Selecting from crystals that contain copper by density

The task is to find, among 10 crystals that contain copper, a crystal whose density is 7.4 g/cm³, within 0.3 g/cm³. Each candidate is calculated in turn with MACE-MPA-0 as implemented in MACE.

The mean atomic mass of each candidate is already known and is listed below.

| candidate | structure | mean atomic mass (u) |
|---|---|---|
| CoCuPt | I4mm | 105.85 |
| Al3Cu2 | P-3m1 | 41.61 |
| Al6CuRu2 | C2/m | 47.51 |
| Ga3InCu4O8 | P-3m1 | 44.14 |
| CuO | P4_2/mmc | 39.77 |
| TiCuRuW | P4mm | 99.08 |
| GaInCu2O4 | P-3m1 | 46.95 |
| Gd2CuO4 | I4/mmm | 63.15 |
| CaCu5 | P6/mmm | 59.63 |
| SrCu3O4 | Cmmm | 42.78 |

The choice of the next candidate follows a tendency seen in earlier results for crystals that contain copper, where a higher mean atomic mass mostly goes with a higher density. Starting with Al3Cu2, we obtain a density of 4.7 g/cm³. Since the result is too low, the next candidate should have a higher mean atomic mass. We choose Gd2CuO4, with 63.15 u, and obtain 8.1 g/cm³. A straight line through the last two results puts the target at a mean atomic mass of about 58.72 u. Of the crystals left, CaCu5 comes nearest, with 59.63 u, and gives 6.4 g/cm³. The search ends here without a match for the target of 7.4 g/cm³. The results obtained so far, read alongside the guiding rule, indicate that the wanted crystal should have a mean atomic mass between 59.63 u and 63.15 u. No candidate that remains untried has a mean atomic mass in this interval. Of the crystals computed, Gd2CuO4 came closest, with a value of 8.1 g/cm³.